Selection from crystals that contain indium by minimum direct gap

Among 10 crystals that contain indium, a crystal with a minimum direct gap of 2.21 eV, within 0.05 eV, was sought. The minimum direct gap was calculated for one candidate at a time with LDA in PySCF 2.15.1. All crystal structures were relaxed beforehand with r2SCAN+D3(BJ).

The following table lists the known mean atomic mass of each candidate.

```
candidate	mean atomic mass (u)
InSe (P-6m2)	96.9
InS (P-6m2)	73.4
ScInTe3 (P3m1)	108.5
InS (C2/m)	73.4
InSbSe3 (R3m)	94.7
InS (P6_3/mmc)	73.4
InB5N6 (P-62m)	21.1
ScInS3 (P3m1)	51.2
InH2N (P3m1)	32.7
ScInSe3 (P3m1)	79.3
```

Among crystals that contain indium, a higher mean atomic mass has mostly gone with a smaller minimum direct gap in earlier results, and the selection was made accordingly.

Starting with InS (C2/m), the minimum direct gap comes out as 1.46 eV.

Since the value falls short of the target, ScInS3 was taken next because of its lower mean atomic mass of 51.2 u. The result is 1.55 eV.

Too low. Moving to a lower mean atomic mass, the next candidate is InB5N6 (21.1 u), which yields 2.23 eV.

This crystal is the one sought, and the search ends after three runs.